Target: an ionisation energy of 7.22 eV (tolerance 0.01 eV) for CrCl3 (single layer), adjusted through the biaxial strain in its plane. Method: MS2, GPAW 26.7.0. Atomic positions and cell parameters were taken from earlier relaxations with PBEsol. Within this data set, the setting takes the values -1.5, 0, +1.5 and +3 % only.

The initial calculation at 0 % yields 7.28 eV. The result lies above the target. A second run at +1.5 %, needed to establish the direction, gives 7.35 eV.

A straight line through the last two runs reaches the target at about -1.3 %. The nearest available setting is -1.5 %, which gives 7.22 eV. -1.5 % yields 7.22 eV and thus satisfies the target of 7.22 eV. The search comprised three runs.